Searching among crystals of 5 elements for a chosen band gap

Among 12 crystals of 5 elements, the search is for a crystal with a band gap of 1.856 eV, allowing 0.200 eV. Each candidate's band gap is computed in turn with HSE06@PBE in GPAW. The crystal structures used here had previously been relaxed with PBE.

The table below gives the known mean atomic mass of every candidate.

| candidate | structure | mean atomic mass (u) |
|---|---|---|
| CsLaZrHfO6 | Amm2 | 64 |
| ZrHf2Si4SnO16 | Immm | 39 |
| AlGaIn2Te2S2 | C2 | 81 |
| Al5GaIn6As2P10 | P1 | 56 |
| RbBe2BO3F2 | R32 | 22 |
| Rb3AgAu2C6N6 | P-1 | 51 |
| AlGa3In4As2P6 | Pm | 64 |
| AlGa2InAsP3 | Cm | 56 |
| Cs2InSbBrCl5 | I4mm | 76 |
| BaSrZn2N2F2 | P4mm | 53 |
| Al4GaIn2As6P | Cm | 63 |
| Cs2GaTlI3F3 | R3m | 98 |

Earlier results for crystals of 5 elements show that those with a higher mean atomic mass mostly have a smaller band gap, and this guides the choice among the candidates.

The search starts with AlGa3In4As2P6, which gives 0.834 eV. The last result lies below the target, which points to a crystal with a lower mean atomic mass. Al5GaIn6As2P10, at 56 u, produces 1.818 eV. The result identifies this crystal as the one sought, which concludes the search.